At which biaxial strain in its plane does the minimum direct gap of PbI2 (single layer) reach 2.99 eV? A deviation of 0.01 eV is allowed. The runs use PBE+D3(BJ) in CP2K. The settings at which a calculation may be performed are restricted to -1, 0, +1 and +2 %.

The search begins at 0 %. There the value is 2.95 eV. The value is below the target. The direction is not yet known. A second run at +1 % gives 2.91 eV.

A linear estimate puts the target near −1.0 %. The nearest setting available is −1 %. There the result is 2.99 eV. The target is 2.99 eV, and this is within the tolerance. We stop here.